Using r2SCAN+D3(BJ) in the unnamed plane-wave code, candidates from 13 crystals that contain zirconium are calculated one after another to find an effective electron mass of 0.78 mₑ, within 0.03 mₑ.

From earlier calculations, the minimum direct gaps of the candidates are as follows.

```
candidate,structure,minimum direct gap (eV)
ZrTiSe2S2,P3m1,0.442
ZrHf2TiO8,I-4,4.054
ZrHfS4,P-3m1,1.799
ZrPt3S8,P-3m1,1.093
Zr2Hf3Se7S3,P3m1,1.324
Zr3HfO8,P-4m2,4.713
ZrSn2SeS5,P3m1,1.504
Na2La2Zr3O10,I4/mmm,3.895
ZrHf3Se3S5,Cm,0.948
ZrHf2TiO8,C222,3.444
ZrHf4Se8S2,P3m1,1.336
NaZr2HO5,Cm,3.753
Zr3HfO8,P-42m,4.816
```

Among crystals that contain zirconium, a larger minimum direct gap has mostly gone with a larger effective electron mass in earlier results. The choice of candidates follows this trend.

1. First in line is Na2La2Zr3O10, whose effective electron mass is 1.14 mₑ.
2. This is too high, so a crystal with a smaller minimum direct gap is next: ZrHf2TiO8 (C222), with 3.444 eV. It gives 0.95 mₑ.
3. Too high. Next comes ZrSn2SeS5, whose minimum direct gap is smaller, at 1.504 eV, and its result is 0.64 mₑ.
4. With the result too low, ZrHfS4 is chosen for its larger minimum direct gap of 1.799 eV. It yields 0.79 mₑ.

Here the search stops, since this crystal meets the target within the tolerance.